# Choosing the strain along [0001] under uniaxial stress for a target band gap in Li2TaNbO6 (R-3)

We want to know at what strain along [0001] under uniaxial stress the band gap of Li2TaNbO6 (R-3) comes to 2.732 eV, give or take 0.008 eV. To find out, we run PBE in ABINIT. Calculations are limited to this set: 0, +1.5, +3 and +4.5 %.

The first setting is 0 %, which gives 2.824 eV. The first run, at the outermost setting, gave a value that is too high. With that, the search can only move in one direction. Next comes +1.5 %, with a result of 2.783 eV.

A straight line through the last two runs reaches the target at about +3.4 %. The nearest setting available is +3 %, which gives 2.731 eV. That falls within the tolerance, so the search is finished.